## Finding the pressure at which InAuPd2 (Heusler) reaches a target mean nearest-neighbour distance

The question: at which pressure does the mean nearest-neighbour distance of InAuPd2 (Heusler) reach 2.7193 Å, within 0.0020 Å? We answer it with PBEsol calculations in VASP. Only 0, 2.5, 5 and 10 GPa can be used as settings.

First run: 0 GPa. Result: 2.7681 Å. So far the value is too high. Physics helps here: pressure usually brings the atoms closer together. The next run therefore uses 5 GPa and gives 2.7424 Å. The last two runs define a straight line. It meets the target at roughly 9.5 GPa. At 10 GPa, the nearest setting, we get 2.7202 Å. This is within the tolerance. The search ends after three runs.